To establish the biaxial strain in the (001) plane at which the volume per atom of SiO2 (P4_12_12) equaled 15.3 Å³ to within 0.1 Å³, a series of PBEsol calculations was run in the unnamed plane-wave code. Only the settings -1.5, -0.75, 0, +0.75 and +1.5 % were available for the calculations.

The search began at -1.5 %, which gave 14.3 Å³. It is known that stretching a crystal usually gives it more volume. As the current value was too low, 0 % was tried next and yielded 14.8 Å³. A straight line through the last two runs reached the target at about +1.50 %. The nearest available setting, +1.5 %, gave 15.3 Å³. This met the target of 15.3 Å³ within the tolerance, completing the search after three runs.